# Net spin moment per atom among films with (001) faces that contain iron

In this part we want to find which of 14 films with (001) faces that contain iron has a net spin moment per atom of 2.51 μB, within 0.06 μB. The net spin moment per atom is calculated for one candidate at a time with WC in FLEUR. For the crystal structures we relied on a previous relaxation done with PBEsol.

Earlier calculations give us the density of states near the Fermi level of each candidate, listed in the following table.

```
candidate,crystal structure,film,DOS within 0.2 eV of the Fermi level (states/eV per atom)
Fe2Co4Rh3(001),–,"12 Å, Fe at the surface",1.585
MnFe2Ni3(001),P2/m,6.1 Å,1.190
Fe(001),bcc,7.0 Å,1.240
Fe4Co(001),I4/mmm,14.1 Å,1.082
AlFe4Si2(001),–,"10 Å, Si at the surface",0.581
AlGa2Fe4(001),–,"10 Å, Ga at the surface",0.687
MgFeNiO3(001),–,"13 Å, Ni at the surface",0.519
MgFe2O3(001),–,"13 Å, Fe at the surface",0.531
FeCo2(001),–,"8 Å, Fe at the surface",1.048
Al3Fe2(001),I4/mmm,21.4 Å,0.858
MnFe2(001),Fmmm,6.0 Å,1.367
Al3Fe4(001),–,"10 Å, Al at the surface",0.737
FeCo4Ru(001),–,"8 Å, Ru at the surface",1.157
AlIn2Fe4(001),–,"10 Å, In at the surface",0.730
```

For films with (001) faces that contain iron, a higher density of states near the Fermi level usually goes along with a larger net spin moment per atom, based on earlier results. This helped us choose the next candidate.

For MgFeNiO3(001), our first candidate, we get a net spin moment per atom of 0.95 μB. That falls short of the target. Moving to a higher density of states near the Fermi level, we tried Fe(001) at 1.240 states/eV per atom, which gives 2.53 μB. Since this is within the tolerance of the target, we can stop here.